### Matching a wanted density of states near the Fermi level within films that contain niobium

The search covers 9 films that contain niobium. Target: a density of states near the Fermi level of 0.67 states/eV per atom, within 0.02 states/eV per atom. Each candidate is calculated in turn, with PBE in VASP. The table lists the mean nearest-neighbour distance for each candidate. The values come from earlier calculations.

```
candidate      crystal structure                     film  mean nearest-neighbour distance (Å)
NbVN2(11-20)               P-6m2                    5.7 Å                                2.004
TiNbMo2(001)                   –  10 Å, Nb at the surface                                2.619
NbW3C4(100)                 Imm2                    7.4 Å                                2.121
TiNb2CN2(110)               I4mm                    4.4 Å                                2.094
HfNbC2(010)                 Pmmn                    4.6 Å                                2.189
Nb2WMo2(110)                C2/m                    8.5 Å                                2.638
NbW2Si6(100)                C2/m                    4.0 Å                                2.437
TiNbSi2(010)                Immm                    6.8 Å                                2.588
NbWO4(100)                  Cmmm                   14.1 Å                                1.980
```

The choice is guided by earlier results for films that contain niobium. There, a larger mean nearest-neighbour distance usually means a higher density of states near the Fermi level.

1. The first candidate is TiNbMo2(001). Its density of states near the Fermi level comes out at 1.17 states/eV per atom.
2. That is too high. The next candidate has a smaller mean nearest-neighbour distance: NbVN2(11-20), at 2.004 Å. It gives 0.75 states/eV per atom.
3. The result is too high. Next is NbWO4(100), with a smaller mean nearest-neighbour distance (1.980 Å). It gives 0.54 states/eV per atom.

The search ends without a match. Based on the results so far and the rule that guided the search, the wanted crystal should have a mean nearest-neighbour distance between 1.980 Å and 2.004 Å. No untried candidate falls in that range. The closest result was that of NbVN2(11-20), at 0.75 states/eV per atom.